The question was which of 9 crystals that contain copper had a volume per atom of 11.750 Å³, within 0.400 Å³. It was answered by PBE+D3(BJ) calculations in VASP, one candidate after another.

The table below gives the known mean atomic mass of each candidate.

```json
[
  {"candidate": "LiCu2 (P6/mmm)", "mean atomic mass (u)": 44.68},
  {"candidate": "CuAgI2 (P2_1/m)", "mean atomic mass (u)": 106.30},
  {"candidate": "InCuNCl (R3m)", "mean atomic mass (u)": 56.96},
  {"candidate": "Cu2AsCl (P-6m2)", "mean atomic mass (u)": 59.37},
  {"candidate": "CuSbS2 (Pnma)", "mean atomic mass (u)": 62.36},
  {"candidate": "CuBr (P6_3/mmc)", "mean atomic mass (u)": 71.72},
  {"candidate": "GaCuSeS (P-3m1)", "mean atomic mass (u)": 61.08},
  {"candidate": "InCu (P3m1)", "mean atomic mass (u)": 89.18},
  {"candidate": "CuHgCl4 (P-4m2)", "mean atomic mass (u)": 67.66}
]
```

Earlier results for crystals that contain copper showed that those with a higher mean atomic mass mostly had a larger volume per atom. This guided the choice of candidates. The first calculation, for CuSbS2, gave a volume per atom of 20.097 Å³. This was too high, so a crystal with a lower mean atomic mass came next: LiCu2, with a mean atomic mass of 44.68 u. It gave 12.015 Å³. This crystal met the target of 11.750 Å³ and was therefore the one sought.